We determine the pressure at which Cd2TeO (P3m1) has a volume per atom of 25.18 Å³. The tolerance is 0.09 Å³. Calculations use PBE as implemented in CP2K 2026.2. Calculations are available only at 0, 1, 2 and 4 GPa.

The initial setting is 0 GPa. It yields 25.65 Å³. The current result is too high. It is known that pressure lowers the volume per atom. This points to 2 GPa, which yields 24.64 Å³. Fitting a straight line to the last two points gives roughly 0.9 GPa. The nearest setting we can use is 1 GPa. It returns 25.12 Å³. The search is complete after three runs, as this result lies within the tolerance.